We want to find the pressure at which AlB5P6 (Amm2) has a volume per atom of 15.9 Å³, to within 0.1 Å³, using PBE+D3(BJ) calculations in the unnamed code. Calculations are available only at the following settings: 0, 1, 2 and 4 GPa.

The first run, at 2 GPa, gives 15.4 Å³.

With the result too low, we can rely on a simple physical fact: pressure lowers the volume per atom. The setting that this suggests next is 1 GPa, and it gives 15.8 Å³.

This is within the tolerance, so the search ends here after two runs.